At which strain along [110] under uniaxial stress does the band gap of Sr2HfTiO6 (P4/mmm) reach 2.406 eV, within 0.006 eV? PBEsol calculations in VASP 6.6.1 answer this. The available settings are 0, +0.5, +1 and +1.5 %, and no others.

A first calculation at 0 % yields 2.418 eV. Since the first run, at an extreme setting, came out too high, the search can only move in one direction. +0.5 % is next and yields 2.390 eV. No setting reaches the target 2.406 eV within the tolerance. The target lies between the results for the neighbouring settings 0 % and +0.5 %, and the closer one is 0 % with 2.418 eV. Linear interpolation puts the target at about +0.21 %.